Goal: the share of P replaced by Sb where GaInP2 (R3m)'s volume per atom comes to 33.10 Å³, within 0.50 Å³. Calculations are done with PBE in Quantum ESPRESSO 7.5. We can run the calculation at 0, 25, 50, 75 and 100 % only.

At 0 %, the first run gives 23.67 Å³. The first run sat at an end of the range. Its value was too low. So only the settings on one side are left. We try 25 % next and get 25.92 Å³. The value moved toward the target but did not reach it. A run further on, at 50 %, gives 28.18 Å³. The direction was right, but the step was too short. So we go on to 75 %. The result is 30.67 Å³. The last two runs give a straight line. It reaches the target at about 99 %. We run at 100 %, the nearest setting, and get 33.30 Å³. That is close enough. The search took five runs.